Finding the pressure that gives Cu3Pt (Cu3Au type) its wanted density

At which pressure does the density of Cu3Pt (Cu3Au type) reach 12.92 g/cm³, within 0.02 g/cm³? Calculations with MEAM in LAMMPS 22 Jul 2025 answer this. Only the settings 0, 1.5, 3 and 4.5 GPa are available for a run, and the search stays within them.

The first run, at 0 GPa, gives 12.59 g/cm³.

At this point the value is too low. The next run uses 3 GPa, because pressure raises the density, and it gives 12.82 g/cm³.

A linear estimate gives about 4.3 GPa. Since 4.5 GPa is the nearest available setting, we run it and get 12.93 g/cm³.

This lies within the tolerance, so the search stops after three runs.